Selecting from crystals that contain arsenic by effective hole mass

Among 9 crystals that contain arsenic, a crystal with an effective hole mass of 0.096 mₑ, within 0.009 mₑ, was sought. Candidates were calculated one after another with LDA in Quantum ESPRESSO. For each candidate, the band gap from earlier calculations is collected in the table below.

| candidate | band gap (eV) |
|---|---|
| B2SbAs (R3m) | 0.642 |
| AlGa2As3 (I-4m2) | 0.870 |
| Al4AsP3 (P3m1) | 1.512 |
| MgGeAsP (I2_12_12_1) | 1.159 |
| GaIn2AsP2 (Imm2) | 0.484 |
| Al3SbAsP (Imm2) | 0.992 |
| Ga4AsP3 (Amm2) | 1.191 |
| ScNiAs (half-Heusler) | 0.500 |
| Ga2In3As2P3 (Imm2) | 0.347 |

Earlier results for crystals that contain arsenic showed that those with a larger band gap mostly had a larger effective hole mass, and this guided the choice of candidates. First, Al3SbAsP was calculated, with a result of 0.240 mₑ. This was too high, so a crystal with a smaller band gap was tried next: Ga2In3As2P3, with a band gap of 0.347 eV. It gave 0.077 mₑ. A straight line through the last two results placed the target at a band gap of about 0.422 eV. Of the remaining candidates, GaIn2AsP2 came nearest, with 0.484 eV, and gave 0.093 mₑ. The search therefore ended with this crystal, which came within the tolerance of the target.